Maximum zone-centre vibration frequency of Zn6Al3GaO12 (Cm) as a function of share of Zn replaced by Mg

We asked at which share of Zn replaced by Mg the maximum zone-centre vibration frequency of Zn6Al3GaO12 (Cm) reaches 739.9 cm⁻¹, to within 0.8 cm⁻¹, and answered this with MACE-MPA-0 calculations in MACE. Runs could be performed only at 16.7, 50, 83.3 and 100 %.

Starting at 83.3 %, we obtain 733.3 cm⁻¹. This is too low, and a single run does not show in which direction to move, so a second run was made at 50 %. It gives 739.4 cm⁻¹. This is within the tolerance, so the search is complete.